For AlGaIn4Te3Se3 (single layer), I want the biaxial strain in its plane that puts the mean nearest-neighbour distance at 2.6037 Å, within 0.0020 Å. The runs use PET-OMat-S in UPET. I can give results for -1.5, -0.75, 0, +0.75 and +1.5 % only, since these are the settings at which runs are possible.

Starting at 0 %, I get 2.6185 Å. The last result was too high. Since stretching a crystal usually moves its atoms apart, the target lies toward -1.5 %, and that run gave 2.6038 Å. That is close enough to the target of 2.6037 Å, and the search ends here.